Candidates for a given minimum direct gap from crystals that contain magnesium

The question is which of 14 crystals that contain magnesium has a minimum direct gap of 3.56 eV, within 0.20 eV. The minimum direct gap is calculated one candidate at a time with WC in ABINIT 10.8.3. The atomic positions and cell shapes were taken from a prior PBEsol relaxation. The following table gives the mean atomic mass of all candidates. These values were available before the search.

| candidate | structure | mean atomic mass (u) |
|---|---|---|
| MgZn3O4 | Pm | 35.56 |
| MgO | rock salt | 20.15 |
| MgAl2O4 | spinel | 20.32 |
| Mg2Cd2Te3Se | Fmm2 | 91.90 |
| MgZn3O4 | Amm2 | 35.56 |
| MgZnSnO4 | Imma | 38.91 |
| Li6MgCl8 | Fm-3m | 23.30 |
| Mg3PH3 | Pm-3m | 15.27 |
| Mg2HfSnO6 | P4/mmm | 44.18 |
| MgZnO2 | R3m | 30.42 |
| MgCd2S3 | P3m1 | 57.55 |
| MgCdS2 | R-3m | 50.21 |
| K2MgH4 | I4/mmm | 15.22 |
| MgSiP2 | I-42d | 28.58 |

Among crystals that contain magnesium, a higher mean atomic mass mostly goes with a smaller minimum direct gap. The search uses this rule to choose the next candidate. The first candidate is MgZn3O4 (Amm2). Its minimum direct gap comes out as 1.10 eV. This is too low. A crystal with a lower mean atomic mass is next: K2MgH4, with 15.22 u. It gives 3.77 eV. The target is estimated at a mean atomic mass of about 16.82 u by a straight line through the last two points, and Mg3PH3, with 15.27 u, is the closest remaining choice. It gives 2.51 eV. The search ends here without a match. The results so far and the search rule place the wanted crystal at a mean atomic mass between 15.22 u and 15.27 u. None of the untried candidates has a mean atomic mass in that range. The closest result was that of K2MgH4, at 3.77 eV.